# Minimum direct gap of CsBrF (I4/mmm) and the biaxial strain in the (001) plane required for a given value

Calculations with PBEsol in VASP are carried out at several values of the biaxial strain in the (001) plane until the minimum direct gap of CsBrF (I4/mmm) lies within 0.005 eV of 2.626 eV. Calculations are available at the following settings only: -1.5, -0.75, 0, +0.75 and +1.5 %.

The first calculation, at 0 %, yields 2.655 eV. This is too high, and a single run cannot show which way to move, so a second run is made at +0.75 %. It gives 2.680 eV.

Drawing a straight line through the two latest results gives roughly -0.87 %. The run is made at -0.75 %, the nearest available, and returns 2.629 eV. This falls within the tolerance of the target, so the search ends.